# Locating the pressure at which Ge (diamond) attains a given mean nearest-neighbour distance

The aim here is to find the pressure for which Ge (diamond) has a mean nearest-neighbour distance of 2.4307 Å, within 0.0030 Å, using PBE calculations in GPAW. Runs are limited to 0, 1.5, 3, 4.5 and 6 GPa, and no intermediate settings are available.

The initial calculation at 3 GPa yields 2.4603 Å. Physically, pressure usually brings the atoms closer together. As the value so far is too high, the next run was made with 6 GPa, which yields 2.4299 Å. With this, the target of 2.4307 Å is met within the tolerance, and the search stops here. The interpolated setting for exactly 2.4307 Å is about 5.92 GPa.